Target: a density of 3.64 g/cm³ ± 0.10 g/cm³, among 9 crystals that contain scandium. Each density is calculated individually with PBEsol in the unnamed code. The mean atomic mass of each candidate is already known:

| candidate | mean atomic mass (u) |
|---|---|
| Sc2SiGeO7 (Cm) | 27.5 |
| Y2Sc2Ga2InN7 (Imm2) | 44.3 |
| YScAg2S4 (Cmm2) | 59.7 |
| Y2ScGaN4 (Cm) | 43.6 |
| LuScNb2O8 (I-4m2) | 44.5 |
| YSc4BN6 (P3m1) | 30.3 |
| ScGaO3 (P6_3cm) | 32.5 |
| KScHf2O6 (I-42m) | 53.7 |
| ScB2N3 (P3m1) | 18.1 |

The choice of candidate follows a trend seen in earlier results for crystals that contain scandium: a higher mean atomic mass mostly comes with a higher density.

Starting with KScHf2O6, we obtain a density of 7.13 g/cm³. That is too high, so a crystal with a lower mean atomic mass comes next: ScB2N3, with a mean atomic mass of 18.1 u. It gives 3.65 g/cm³. It is the crystal that was looked for, found after two runs.